This search asks at which pressure Nb (bcc) reaches a density of 8.77 g/cm³, within 0.03 g/cm³. SIESTA 5.4.2 with PBEsol supplies the values. Only the settings 0, 4, 8 and 16 GPa are available for a run, and the search stays within them.

At 16 GPa, the first calculation yields 9.44 g/cm³. At this point the value is too high. The next run uses 8 GPa, because pressure raises the density, and it gives 9.13 g/cm³.

The last two runs, joined by a straight line, point to about -1.3 GPa. At 0 GPa, the nearest available setting, we find 8.77 g/cm³. The result falls within the tolerance, which completes the search.